For Pt2SiGe (Pmn2_1), the biaxial strain in the (010) plane is varied until the volume per atom is 16.143 Å³ within 0.007 Å³. Each run is a SevenNet-l3i5 calculation in SevenNet. Possible settings: -1, -0.5, 0, +0.5 and +1 % only.

At 0 % the result is 16.207 Å³.

Current result too high, and stretching a crystal usually gives it more volume, so the search moves to -1 %. Result: 16.146 Å³. This is within the tolerance, so the search ends.